Using tblite at the GFN1-xTB level, we search for the biaxial strain in the (0001) plane that brings the minimum direct gap of BN (P-6m2) to 4.04 eV within 0.01 eV. We considered exclusively the values -2.4, -1.6, -0.8 and 0 %.

Starting from 0 %, the result is 3.97 eV. Starting from the outermost setting produced a result that was too low. This leaves one side of the range, and -1.6 % is tried next, giving 4.10 eV. From a straight line through the two latest results, the target lies near -0.86 %. We use -0.8 %, the closest setting, and obtain 4.04 eV. The result agrees with the target of 4.04 eV within the tolerance, and the search is complete.